# Search over biaxial strain in the (0001) plane for a target density of HfTi2CN2 (P3m1)

For HfTi2CN2 (P3m1), the question was at which biaxial strain in the (0001) plane its density would equal 7.51 g/cm³, within 0.02 g/cm³. It was answered with vdW-DF2 calculations run in SIESTA 5.4.2. No runs were possible at settings other than -1, 0, +1 and +2 %.

The first run, at +1 %, gave 7.62 g/cm³. The value so far was too high. Since stretching a crystal usually lowers its density, the next run used +2 %, which gave 7.51 g/cm³. This met the target within the tolerance. In all, two runs were made.